**Pressure and the mean nearest-neighbour distance of ZrTaSiC (R3m): locating a target value**

Exercise: at which pressure does the mean nearest-neighbour distance of ZrTaSiC (R3m) reach 2.3257 Å, within 0.0020 Å? We answer this with calculations using PBE in VASP 6.6.1. The runs can be done at 0, 3, 6 and 9 GPa. No other settings are possible.

We start at 0 GPa. The result is 2.3563 Å.

The value so far is too high. We know that pressure usually brings the atoms closer together. So the next setting is 6 GPa, on the side this points to. It gives 2.3356 Å.

A linear estimate from the last two runs gives about 8.9 GPa. The nearest available setting is 9 GPa. There we get 2.3262 Å.

This is within the tolerance, so the search ends.

For reference, the runs are listed below in the order in which they were made.

```
pressure (GPa)  mean nearest-neighbour distance (Å)
0                                            2.3563
6                                            2.3356
9                                            2.3262
```